The workflow varies the biaxial strain in the (100) plane for SrRuO3 (Pnma). It stops when the calculated mean nearest-neighbour distance is within 0.0010 Å of 2.0794 Å. All runs use r2SCAN in VASP 6.6.1. Only the settings -2.4, -1.2, 0, +1.2 and +2.4 % are available for runs.

A first calculation is made at 0 %. It returns 2.0857 Å. The value so far is too high. Since stretching a crystal usually moves its atoms apart, the next setting is taken from the side this points to. That setting is -1.2 %. It gives 2.0794 Å. The result matches the target of 2.0794 Å within the tolerance. No further runs are needed.